### The mean nearest-neighbour distance as a selection criterion for crystals that contain calcium

The mean nearest-neighbour distance is to be calculated with SevenNet-0 in SevenNet, one crystal at a time, until one of 11 crystals that contain calcium is found with a value of 2.33 Å, within 0.04 Å. For every candidate, the mean atomic mass is known in advance:

```
candidate          structure  mean atomic mass (u)
Ca3GeS                 Pm-3m                 44.98
BaCaTi2O6               Amm2                 36.91
CsCaF3      cubic perovskite                 46.00
BaCaZr2O6               Cmmm                 45.59
CaMg3Se4               Pm-3m                 53.61
BaCaZrTiO6             F-43m                 41.25
Ca2TaGaO6               I4/m                 42.68
SrCaMn2Bi4              P4mm                134.19
CaCdHg6S8              P-42m                100.78
CaZr2PbO6             P4/mmm                 52.57
CaYbMg4Bi4              C2/m                114.63
```

In earlier results for crystals that contain calcium, those with a higher mean atomic mass mostly also had a larger mean nearest-neighbour distance. This trend is used to decide which candidate to try next.

The first candidate is BaCaZr2O6, with a mean nearest-neighbour distance of 2.23 Å. Because the last result falls short of the target, CaMg3Se4 is taken next for its higher mean atomic mass of 53.61 u. Its result is 2.82 Å. From the last two points, a straight line suggests a mean atomic mass of about 46.95 u. Among those left, CsCaF3 is closest at 46.00 u. Its result is 2.48 Å. The search is concluded at this step. Given the rule that guided it and the values obtained, the mean atomic mass sought lies between 45.59 u and 46.00 u. Among the candidates that have not been tried, there is none in this range. For comparison, the closest result was that of BaCaZr2O6, at 2.23 Å, after three runs in total.